## Dependence of the uniaxial stress of YB2 (P6/mmm) on strain along [1-100] under uniaxial stress

The aim is the strain along [1-100] under uniaxial stress giving YB2 (P6/mmm) a uniaxial stress of -4.98 GPa, within 0.50 GPa, found by PET-OMAD-S calculations in UPET 0.3.1. The computed data cover only the settings -1.5, -0.75, +0.75 and +1.5 %.

A first calculation at -0.75 % yields -2.45 GPa. With the current value too high, the search moves to -1.5 %, because more stretching needs more tensile stress. This setting gives -4.92 GPa. As this lies within the tolerance, no further runs are needed. The search took two runs.